**Biaxial strain in the (010) plane as a means to set the in-plane stress of YNbO4 (P2/c)**

PET-OMat-S+D3(BJ) calculations with UPET 0.3.1 locate the biaxial strain in the (010) plane giving YNbO4 (P2/c) an in-plane stress of 2.3 GPa (tolerance 0.5 GPa). Calculations are available only at -1.5, -0.75, +0.75 and +1.5 %.

At -0.75 %, the result is -2.5 GPa. Because more stretching needs more tensile stress, a value that is too low points to +0.75 %. It gives 2.3 GPa. The result lies within tolerance, so the search stops after two runs.